At which strain along [1-100] under uniaxial stress does the energy above the undeformed crystal of Pt2Si (P-62m) come to 0.99 meV/atom, to within 0.06 meV/atom? Calculations with MACE-MPA-0 in MACE are used to answer this. Calculations are available only at the following settings: -3, -1.5, +1.5 and +3 %.

Starting at -3 %, the value obtained is -0.28 meV/atom. At the extreme setting used first, the value was too low. This leaves only the settings on one side to be tried. The run at +1.5 % gives 0.06 meV/atom.

Although the last step brought the value closer to the target, it was insufficient, and a run at +3 %, further along, follows. It yields 1.00 meV/atom. The result is within the tolerance, so no further run is needed. In total, three runs were made.